This section searches 13 crystals that contain silver for one with a formation energy of -1.1054 eV/atom within 0.0500 eV/atom. Each candidate's formation energy is calculated in turn with PBEsol, using VASP 6.6.1.

The search is guided by the mean atomic mass, which is already known for all candidates:

| candidate | structure | mean atomic mass (u) |
|---|---|---|
| LiAgBi2O6 | R32 | 63 |
| Ag2AuSb | P-3m1 | 134 |
| Ag5BiS4 | Cmc2_1 | 88 |
| NaIn2AgSe4 | I-4 | 85 |
| In3AgAs2Te2 | P-4m2 | 107 |
| Co2NiAg | I4/mmm | 71 |
| ErYCdAg | F-43m | 119 |
| Cu2AgPt | R3m | 108 |
| Ag2Sb | P4/nmm | 112 |
| NaAgCl2 | R-3m | 50 |
| CsAg2SbTe4 | I-42m | 123 |
| GaAgO2 | I-42d | 52 |
| NbAgSi2 | P4/nmm | 64 |

The choice is guided by earlier results for crystals that contain silver, in which a higher mean atomic mass usually accompanies a higher formation energy.

1. The search starts with Ag5BiS4, which gives -0.1075 eV/atom.
2. This is too high, so a crystal with a lower mean atomic mass comes next: NaAgCl2, whose mean atomic mass is 50 u. It gives -1.1190 eV/atom.

That matches the target of -1.1054 eV/atom to within tolerance, so this crystal is the one sought, found after two runs.